The task is to find a biaxial strain in the (0001) plane for MoSe2 (P6_3/mmc). At that biaxial strain in the (0001) plane, the mean nearest-neighbour distance should be 2.523 Å, within 0.001 Å. Calculations with PBE+D3(BJ) in VASP answer this. The settings at which a calculation may be performed are restricted to -1.5, -0.75, 0, +0.75 and +1.5 %.

The first run is at 0 %. It gives 2.528 Å.

So far the result was too high. It is known that stretching a crystal usually moves its atoms apart. That pointed to -1.5 % as the next setting. The run gave 2.519 Å.

Draw a straight line through the last two results. It meets the target near -0.83 %. The closest setting is -0.75 %, which gives 2.523 Å.

This is within the tolerance. The search ends here.